# Searching crystals that contain calcium for a given effective hole mass

In this exercise we search among 14 crystals that contain calcium for one whose effective hole mass is 0.486 mₑ within 0.050 mₑ. Each candidate is calculated in turn with rev-vdW-DF2 in CP2K 2026.2.

The band gap of every candidate is already known from earlier calculations, and the values are collected in the following table.

```
candidate         band gap (eV)
SrCaBr2Cl2 (R3m)           4.34
CaAlSiH (P3m1)             0.38
SrCaAsI (Pmm2)             0.59
Ca3Te2Se (P-6m2)           1.56
SrCaCl4 (R-3m)             4.95
Ca2CdC3N6 (C2/m)           2.81
SrCaBr3Cl (R3m)            4.07
CaO (rock salt)            3.67
CaSe (rock salt)           1.95
CaMg2Sb2 (P-3m1)           0.91
CaZn2P2 (P-3m1)            0.89
SrCaBr4 (R-3m)             3.78
CaCd2C3N6 (C2/m)           2.49
CaF2 (fluorite)            7.03
```

The search is guided by a trend seen in earlier results for crystals that contain calcium. In these, the ones with a larger band gap mostly have a larger effective hole mass as well. For CaCd2C3N6, our first candidate, the result is 1.343 mₑ. Since the result is too high, we choose CaAlSiH, whose band gap of 0.38 eV is smaller. The calculation gives 0.317 mₑ. If the last two results are joined by a straight line, the target falls at a band gap of about 0.73 eV. The remaining candidate closest to this is SrCaAsI, with 0.59 eV, and we find 0.859 mₑ. We now check whether any candidate remains worth computing. The results collected so far, interpreted through the rule that guided the search, indicate that the wanted crystal has a band gap between 0.38 eV and 0.59 eV. Among the untried candidates there is none with a band gap in that range, so the search for 0.486 mₑ ends here after three runs. The closest value we reached was 0.317 mₑ, belonging to CaAlSiH.